Which of the crystals that contain oxygen has the band gap we want

The goal is to find, among 12 crystals that contain oxygen, one with a band gap of 3.2 eV to within 0.1 eV. We compute the band gap candidate by candidate, using PBEsol in SIESTA. We can write down the formation energy for each candidate, since earlier calculations already give it:

```json
[
  {"candidate": "LaYSc2O6 (P-3m1)", "formation energy (eV/atom)": -3.670},
  {"candidate": "TaAlPb2O6 (P4/mmm)", "formation energy (eV/atom)": -2.375},
  {"candidate": "LiNiO2 (P-4m2)", "formation energy (eV/atom)": -1.107},
  {"candidate": "Lu2YScO6 (R32)", "formation energy (eV/atom)": -3.478},
  {"candidate": "MgZn4O5 (R-3m)", "formation energy (eV/atom)": -1.763},
  {"candidate": "InCuSO (R3m)", "formation energy (eV/atom)": -0.634},
  {"candidate": "NbPO5 (P4/nmm)", "formation energy (eV/atom)": -2.486},
  {"candidate": "TaFeO4 (C2/m)", "formation energy (eV/atom)": -2.268},
  {"candidate": "Ru2Pb3O7 (I4/mmm)", "formation energy (eV/atom)": -1.060},
  {"candidate": "BaSrTa2O6 (Amm2)", "formation energy (eV/atom)": -2.946},
  {"candidate": "ZrHf2SiO8 (I-4m2)", "formation energy (eV/atom)": -3.353},
  {"candidate": "ZrGeO4 (P2_1/c)", "formation energy (eV/atom)": -2.497}
]
```

We can lean on earlier results here. For crystals that contain oxygen, a higher formation energy mostly comes with a smaller band gap.

Starting with ZrGeO4, we get a band gap of 2.3 eV. This undershoots. The search turns to BaSrTa2O6, whose formation energy is lower at -2.946 eV/atom. The result is 0.0 eV. So BaSrTa2O6 is a step the wrong way, which tells us there's more to this than the formation energy. Since the value falls short of the target, the next candidate should have a lower formation energy. The choice falls on LaYSc2O6 (-3.670 eV/atom), which gives 3.2 eV. This is the crystal that meets 3.2 eV, and we stop.